Aim: a crystal among 16 crystals that contain indium with an effective electron mass of 0.29 mₑ, within 0.02 mₑ. Method: PBEsol in VASP, one candidate at a time.

Before starting, I collect the known band gap of each candidate from earlier calculations in a table.

| candidate | structure | band gap (eV) |
|---|---|---|
| La2AlInO6 | R-3 | 4.1 |
| Al2GaIn3As6 | P-4m2 | 0.4 |
| Sc2InN3 | Immm | 1.1 |
| Cs2InAgF6 | Fm-3m | 1.9 |
| YGa2InO6 | P-3m1 | 1.9 |
| Al3GaIn8P12 | P1 | 1.1 |
| ScAl2InO6 | Imm2 | 2.4 |
| Sc2Al2In3N7 | R3m | 1.7 |
| Zn2InPN4 | I-4 | 1.4 |
| InAlSb2 | R3m | 0.4 |
| Al3Ga2InAs2P4 | Cm | 1.2 |
| YSc2InN4 | I4/mmm | 0.6 |
| Y3AlGa3InN8 | C222 | 1.7 |
| ScAl4Ga2InP8 | Pm | 1.0 |
| AlGaIn3P5 | Imm2 | 1.1 |
| LaInTeO | R3m | 0.8 |

In earlier results for crystals that contain indium, the ones with a larger band gap have mostly shown a larger effective electron mass. This guides which candidate I try next.

I start with ScAl4Ga2InP8. Its effective electron mass comes out as 0.60 mₑ. The value is above the target. I move to Al2GaIn3As6, whose band gap is smaller (0.4 eV), and obtain 0.03 mₑ. A straight line through the last two results puts the target at a band gap of about 0.7 eV. Among the remaining candidates, YSc2InN4 comes nearest (0.6 eV). It gives 0.30 mₑ. That matches the target of 0.29 mₑ within the tolerance, and I stop after three runs.